Which of the crystals that contain iron reaches a chosen net spin moment per atom

Using vdW-DF-cx in SIESTA, we calculate the net spin moment per atom of 12 crystals that contain iron one after the other until one reaches 0.347 μB within 0.070 μB.

The starting point is the mean nearest-neighbour distance of each candidate, which earlier calculations supply as follows.

```
candidate,structure,mean nearest-neighbour distance (Å)
FeCoPdRh,Pmmm,2.611
Sr2TaFeO6,P4/mmm,2.098
Ba3CdFe2O6,C2/m,2.159
Ba2SrCdFe2O6,C2/m,2.139
CrFe2O4,Imma,1.931
Sr3CdFe2O6,C2/m,2.107
Fe6NiPt,P4/mmm,2.482
FePb2TeSe2,P3m1,2.894
MnFeCoPd,Pmmm,2.545
FeCoNiPd,Pmmm,2.536
Fe3Ni2,P4/mmm,2.443
FePd3,Cu3Au type,2.711
```

For crystals that contain iron, previous results indicate that mean nearest-neighbour distance and net spin moment per atom mostly rise together, so that a larger mean nearest-neighbour distance points to a larger net spin moment per atom. This serves as a guide in the search.

The first candidate is Sr3CdFe2O6, and its net spin moment per atom comes out as 0.509 μB. We are above the target and move to Sr2TaFeO6, whose mean nearest-neighbour distance of 2.098 Å is smaller. This gives 0.361 μB. With this crystal the search reaches its goal. It takes two runs in all.